I wanted one of 14 films that contain silicon with a work function of 4.798 eV, within 0.040 eV. The candidates were calculated one by one with PBEsol in GPAW. These are the mean nearest-neighbour distance values from earlier calculations, one per candidate:

| candidate | crystal structure | film | mean nearest-neighbour distance (Å) |
|---|---|---|---|
| W2MoSi5Ge(010) | Cm | 4.6 Å | 2.51 |
| Si2GeC(100) | Pmn2_1 | 5.1 Å | 2.00 |
| SiGeSn2(010) | Cm | 11.0 Å | 2.63 |
| HfSi2(100) | Cmcm | 3.7 Å | 2.46 |
| CoWSi(110) | – | 8 Å, W at the surface | 2.31 |
| TaSi2(0001) | P6_222 | 10.9 Å | 2.58 |
| Zr3Ru2MoSi3(010) | Amm2 | 11.8 Å | 2.55 |
| CaAl2Si2(11-20) | P-3m1 | 6.2 Å | 2.58 |
| Si2Sn(110) | I4/mmm | 4.7 Å | 2.61 |
| TaWSi3Ge(010) | Amm2 | 6.9 Å | 2.57 |
| Pt2SiGe(100) | Pmn2_1 | 5.4 Å | 2.41 |
| CoNiSi4(110) | I4_1/amd | 5.7 Å | 2.29 |
| YMnSi(100) | P4/nmm | 3.9 Å | 2.50 |
| SiSn3(110) | I-42d | 11.2 Å | 2.73 |

What helps here is that, in earlier results for films that contain silicon, a larger mean nearest-neighbour distance has mostly come with a smaller work function. So the mean nearest-neighbour distance can guide which one to check.

The first calculation is for Zr3Ru2MoSi3(010). It gives 4.005 eV.

That's too low, so next is a crystal with a smaller mean nearest-neighbour distance: CoNiSi4(110), at 2.29 Å. It gives 4.951 eV.

A straight line through the last two results puts the target at a mean nearest-neighbour distance of about 2.33 Å. Of the candidates left, CoWSi(110) is closest (2.31 Å), and it gives 5.154 eV.

CoWSi(110) went in the opposite direction to what the mean nearest-neighbour distance suggested, so the mean nearest-neighbour distance is only a rough guide. Since the result is above the target, I picked a crystal with a larger mean nearest-neighbour distance, Pt2SiGe(100) with 2.41 Å, and got 4.825 eV.

This crystal fits 4.798 eV, which means the search is over after four runs.